The target is a mean nearest-neighbour distance of 1.889 Å, within 0.030 Å. There are 12 crystals that contain oxygen to choose from. Candidates are calculated one by one, using r2SCAN in VASP. The mean atomic mass is already available for all candidates. The table gives it.

```
candidate,mean atomic mass (u)
LuTiSi2O7 (C2/c),35.5
CsRbAs2O4 (Pmc2_1),54.0
AlPO4 (P6_422),20.3
ZnCO3 (R-3c),25.1
ZrHf3O8 (R-3m),62.9
LaAl2AsO6 (R32),36.4
ZrSi2SnSO7 (Cm),34.2
ZnCu2O3 (P-3m1),40.1
SnSiO4 (Ima2),35.1
Na2HgSiO4 (C222_1),42.3
CO2 (P6_422),14.7
HfGeO4 (P-4m2),52.5
```

The choice is guided by earlier results. In crystals that contain oxygen, the mean atomic mass and the mean nearest-neighbour distance mostly rise together. A higher mean atomic mass points to a larger mean nearest-neighbour distance.

1. The first candidate is LuTiSi2O7. Its mean nearest-neighbour distance comes out at 1.717 Å.
2. That is too low. So the next crystal should have a higher mean atomic mass. The choice is Na2HgSiO4, with a mean atomic mass of 42.3 u. It gives 1.868 Å.

The search ends here. This crystal is the one sought.